This search covered 13 crystals of four elements and sought a band gap of 2.2 eV, within 0.1 eV. Each candidate was calculated individually with PBE0 using VASP 6.6.1. Structural relaxation had been performed beforehand with rev-vdW-DF2.

The table below gives the known mean atomic mass of each candidate.

| candidate | structure | mean atomic mass (u) |
|---|---|---|
| ScGaGe2S5 | P3m1 | 46.7 |
| ZnCd2Sn3O6 | P4mm | 61.9 |
| Sc2Ge2Se2S3 | P3m1 | 54.4 |
| WMoSe2S2 | P-6m2 | 83.6 |
| CaInH2N | P-6m2 | 34.2 |
| WMoSe2S2 | P3m1 | 83.6 |
| Sc2Ge2Se3S2 | P-3m1 | 59.6 |
| MoSnSe2S2 | P3m1 | 72.8 |
| SnPb4Se4S | I4mm | 129.5 |
| AgMoP2Se6 | C2 | 74.0 |
| AlCuSb4Te8 | C2/m | 114.2 |
| ScGe2SbTe5 | P3m1 | 105.6 |
| Hf2PtSe4S2 | P3m1 | 103.6 |

Previous results on crystals of four elements showed the mean atomic mass and the band gap mostly moving in opposite directions, those with a higher mean atomic mass having a smaller band gap. This guided the search.

The first candidate was MoSnSe2S2, with a calculated band gap of 0.0 eV. Since the value fell short of the target, the next candidate was chosen with a lower mean atomic mass. The calculation for CaInH2N (34.2 u) yielded 2.2 eV. The calculation for CaInH2N gave 2.2 eV, which met the target of 2.2 eV. In total, two runs were needed.